The question considered is which of 13 crystals of space group C222 reaches a density of 4.1 g/cm³, with a tolerance of 0.1 g/cm³. The density is computed candidate by candidate, with PET-MAD-S 1.6 in UPET 0.3.1. Listed below is the mean atomic mass of each candidate, which is known beforehand.

| candidate | mean atomic mass (u) |
|---|---|
| Sc2GeSnSb2S8 | 55.8 |
| In6AsP5 | 76.6 |
| Ti2VWSi8 | 46.3 |
| HfTi3Si8 | 45.6 |
| TiTa2Si6 | 64.3 |
| HfSn3O8 | 55.2 |
| Rb2Zn3GeAs4 | 73.9 |
| ZnNiSn8 | 107.4 |
| Ta2VSi6 | 64.6 |
| In8CuAu | 117.9 |
| Ta2MoSi6 | 69.6 |
| AuHgSn8 | 134.7 |
| Sr2AuPd3Ge4 | 98.2 |

The choice of candidate is guided by earlier results for crystals of space group C222: where the mean atomic mass is higher, the density is mostly higher as well.

For Rb2Zn3GeAs4, the first crystal calculated, the density is 4.9 g/cm³. To bring the result down, a crystal with a lower mean atomic mass is chosen, namely Sc2GeSnSb2S8 at 55.8 u, and it yields 4.1 g/cm³. This value lies within the tolerance, which identifies the crystal sought. The search stops after two runs.